## Selecting from crystals that contain selenium a crystal of given band gap

Calculations with GPAW, using PBE0@PBE, are performed candidate by candidate in order to find which of 12 crystals that contain selenium has a band gap of 2.95 eV, within 0.07 eV. The crystal structures had previously been relaxed with r2SCAN+D3(BJ).

For each candidate, the mean atomic mass is available beforehand, as shown below.

```
candidate    structure  mean atomic mass (u)
Ga4SeS3             Cm                    57
HgSe            P3_221                   140
HfPtSe2S2         P3m1                    99
Ga3In3TeSe5         Cm                    90
Sn4SeS7           P3m1                    65
Bi2Sb4Te8Se         Cm                   134
Hf2Se3S             Pm                   104
BiSbTe2Se           Cm                   133
As2SeS2         I4_1md                    59
WMoSe2S2            Cm                    84
GaSe             P-6m2                    74
GaSe            P6_3mc                    74
```

In earlier results for crystals that contain selenium, the mean atomic masses and band gaps have mostly moved in opposite directions, a higher mean atomic mass usually meaning a smaller band gap. The selection follows this pattern. Starting with HfPtSe2S2, one obtains a band gap of 1.83 eV. To raise the result, a candidate with a lower mean atomic mass is needed, and Ga4SeS3 (57 u) is calculated next, giving 2.91 eV. At 2.91 eV, the result for Ga4SeS3 meets the target, and the search is complete after two runs.